The minimum direct gap of KCl (CsCl type) as a function of thickness of a film with (110) faces

At what thickness of a film with (110) faces would the minimum direct gap of KCl (CsCl type) reach 5.483 eV, within 0.006 eV? Calculations with HSE06@PBE in GPAW were used to find out. The structures used here had first been relaxed with PBE. Only a fixed set of settings was available for the simulations: 8.1, 10.9, 13.6 and 16.3 Å.

Starting at 10.9 Å, the calculation returned 5.441 eV. Too low, and with only one point the direction was unknown. A second run at 8.1 Å gave 5.359 eV. The change was in the wrong direction, so 16.3 Å was tried next and gave 5.482 eV. This matched 5.483 eV closely enough, and the search was complete.